## Matching a wanted elastic constant C12 among crystals of space group P3m1 that contain tin

Among 11 crystals of space group P3m1 that contain tin, one is sought whose elastic constant C12 is 44.37 GPa, within 3.00 GPa. Each candidate is calculated in turn, using MACE-MPA-0 in MACE.

Below, the mean nearest-neighbour distance of each candidate is given. All values stem from earlier calculations.

```json
[
  {"candidate": "Si2Ge2SnC", "mean nearest-neighbour distance (Å)": 2.20},
  {"candidate": "MgSnN2", "mean nearest-neighbour distance (Å)": 2.07},
  {"candidate": "Co3Ni4Sn4", "mean nearest-neighbour distance (Å)": 2.51},
  {"candidate": "TiSnS", "mean nearest-neighbour distance (Å)": 2.58},
  {"candidate": "MgSnPbSe3", "mean nearest-neighbour distance (Å)": 2.93},
  {"candidate": "TiSnSe", "mean nearest-neighbour distance (Å)": 2.67},
  {"candidate": "TiSnTe", "mean nearest-neighbour distance (Å)": 2.78},
  {"candidate": "Si6Ge5Sn", "mean nearest-neighbour distance (Å)": 2.41},
  {"candidate": "SnPb2SeS2", "mean nearest-neighbour distance (Å)": 2.98},
  {"candidate": "CdAg2Sn", "mean nearest-neighbour distance (Å)": 2.95},
  {"candidate": "Ge2Sn2Pb3C3", "mean nearest-neighbour distance (Å)": 2.37}
]
```

Earlier work on crystals of space group P3m1 that contain tin gives a rule. A larger mean nearest-neighbour distance mostly means a lower elastic constant C12. The search follows this rule.

The search begins with MgSnPbSe3, which gives 32.84 GPa. This is too low. So the next candidate should have a smaller mean nearest-neighbour distance. It is TiSnTe, with a mean nearest-neighbour distance of 2.78 Å. It gives 24.00 GPa. This is further from the target than before, although the rule of thumb said otherwise. The case of TiSnTe shows that the mean nearest-neighbour distance is not all that counts. The search goes on. To bring the value up, a candidate with a smaller mean nearest-neighbour distance is needed. TiSnS, whose mean nearest-neighbour distance is 2.58 Å, gives 33.93 GPa. A linear estimate from the last two results places the target near a mean nearest-neighbour distance of 2.37 Å. The closest remaining candidate is Ge2Sn2Pb3C3 (2.37 Å). It gives 51.26 GPa. A straight line through the last two results puts the target at a mean nearest-neighbour distance of about 2.45 Å. Of the candidates left, Si6Ge5Sn comes nearest, at 2.41 Å. It gives 45.96 GPa. So this crystal meets the target of 44.37 GPa. The search stops.